**Search over biaxial strain in its plane for a prescribed ionisation energy of BiIO (single layer)**

We sought the biaxial strain in its plane at which the ionisation energy of BiIO (single layer) reaches 6.55 eV, within 0.01 eV, using LDA calculations in VASP. Runs are available at 0, +0.75, +1.5 and +2.25 % and at no other settings.

We began at +2.25 %, which yields 6.60 eV.

Since the first run was made at an extreme setting and the value obtained was too high, the remaining settings all lie on one side. Of these, +0.75 % is the next, and it gives 6.50 eV.

From the last two runs, a linear estimate puts the target at approximately +1.50 %. At +1.5 %, the closest available setting, the value is 6.55 eV.

As this falls within the tolerance, the search stops, having taken three runs in total.